# Screening crystals of space group R3m for a target density

A density of 5.160 g/cm³, with a tolerance of 0.200 g/cm³, is to be found among 11 crystals of space group R3m. Each candidate is calculated separately with PET-MAD-S 1.6 in UPET 0.3.1. Values of mean atomic mass are known in advance for all candidates and are shown below.

```
candidate     mean atomic mass (u)
CdSiP2                        50.6
ZnGeAs2                       72.0
TaNb2VN4                      59.2
CuBiTe2                      131.9
Hf2Ti2C3N                     62.8
ZrMoCN                        53.3
TiNbC                         50.9
Y3Sc4N7                       38.9
GeSnTeSe                      99.5
TiAlCN                        25.2
Cu3AgGe4P4S4                  52.6
```

Since earlier results for crystals of space group R3m show that a higher density is mostly found together with a higher mean atomic mass, the candidates were chosen accordingly. A first calculation for TaNb2VN4 yields 9.503 g/cm³. This is too high, so a crystal with a lower mean atomic mass is taken next: TiAlCN, with a mean atomic mass of 25.2 u. It gives 4.501 g/cm³. A straight line through the last two results puts the target at a mean atomic mass of about 29.7 u. Of the remaining candidates, Y3Sc4N7 comes nearest (38.9 u), and it gives 5.074 g/cm³. The result lies within tolerance, so this is the crystal being searched for.